At which strain along [100] under uniaxial stress does the mean nearest-neighbour distance of LaTaO4 (P2_1/c) come to 2.0437 Å, within 0.0007 Å? This is answered by PET-OMat-S calculations carried out in UPET. Only -1.5, -0.75, 0, +0.75 and +1.5 % are supported as settings for new runs.

Starting at 0 %, the result is 2.0395 Å. It is known that stretching a crystal usually moves its atoms apart. With the current value too low, +1.5 % was therefore chosen next, and 2.0463 Å was obtained.

A straight line through the last two runs reaches the target at about +0.93 %. The nearest available setting is +0.75 %, which gives 2.0433 Å. This result lies within the tolerance of the target value, so no further runs were made.